**Which biaxial strain in the (001) plane gives the wanted density for Li2CN2 (I4/mmm)**

At which biaxial strain in the (001) plane does the density of Li2CN2 (I4/mmm) equal 1.48 g/cm³, within 0.01 g/cm³? Calculations with PBEsol in ABINIT 10.8.3 settle it. The search is limited to -3, -1.5, 0, +1.5 and +3 %. Runs cannot be made at any other setting.

A first calculation at 0 % gives 1.54 g/cm³. So far the result is too high. Since stretching a crystal usually lowers its density, the search moves to +1.5 %. That run gives 1.51 g/cm³. The last two runs suggest, on a straight line, a setting of about +3.0 %. The nearest available one is +3 %. At +3 %, the value is 1.48 g/cm³. The target is met. The search ends here, after three runs.

This table repeats each run described above. The rows keep the original order.

```
strain (%)  density (g/cm³)
0                      1.54
1.5                    1.51
3                      1.48
```